## Searching crystals that contain silicon for a given formation energy

Task: among 11 crystals that contain silicon, identify one whose formation energy is -0.9754 eV/atom to within 0.0700 eV/atom. The formation energy is obtained with HSE06 calculations in VASP 6.6.1, one crystal at a time. Earlier calculations give the volume per atom of each candidate, listed below.

| candidate | structure | volume per atom (Å³) |
|---|---|---|
| Cd2SiGeP4 | I-4 | 21.8 |
| Ag2HgSiTe3S | Cm | 29.8 |
| GeSiO3 | cubic perovskite | 9.1 |
| ZnSiSb2 | I-42d | 27.5 |
| Cd2Si2Sb3As | C2 | 28.5 |
| MgCuAgSiS4 | I-4 | 20.2 |
| PtRhSi | half-Heusler | 14.6 |
| ZnSiBiSb | I2_12_12_1 | 28.9 |
| Zn4SiGeO8 | I-4 | 11.9 |
| Ga2CdSiAs4 | I-42m | 23.4 |
| ZnSiAsP | P-4 | 20.3 |

Earlier results suggest that, for crystals that contain silicon, a larger volume per atom usually comes with a higher formation energy, so we choose accordingly.

Candidate 1 is GeSiO3, with a formation energy of -1.7273 eV/atom. Below target, so the next candidate has a larger volume per atom. This is PtRhSi, at 14.6 Å³, giving -0.9979 eV/atom. We have found the crystal matching -0.9754 eV/atom, after two runs.